## Determination of the pressure at which CoCuAu2 (C2/m) attains a target lattice parameter b

For CoCuAu2 (C2/m), the pressure giving a lattice parameter b of 2.749 Å, with a tolerance of 0.003 Å, was searched for. The calculations were carried out at the EAM level using LAMMPS. Only the settings 0, 3, 6 and 12 GPa can be used for the runs.

The search was started at 0 GPa. The result was 2.762 Å. So far the result is too high. It is known that pressure usually shortens the lattice parameters. Accordingly, 6 GPa is chosen as the next setting, and 2.731 Å is obtained. A straight line through the last two runs reaches the target at about 2.5 GPa. The nearest available setting, 3 GPa, was used next and gave 2.747 Å. The tolerance is met, and the search is concluded with three runs in total.